At which biaxial strain in the (0001) plane does the mean nearest-neighbour distance of Al2SbAs (R3m) come to 2.5091 Å, within 0.0010 Å? This is answered with calculations in VASP, using LDA. We can run calculations at the following settings only: -1.5, -0.75, 0, +0.75 and +1.5 %.

A first calculation at 0 % yields 2.5022 Å. At this point the value is too low. The relevant fact is that stretching a crystal usually moves its atoms apart. This points to +1.5 % as the next setting. The run gives 2.5153 Å.

A straight line through the last two runs reaches the target at about +0.79 %. The nearest available setting is +0.75 %. It gives 2.5087 Å. The search is complete. At +0.75 % the result is 2.5087 Å, close enough to 2.5091 Å.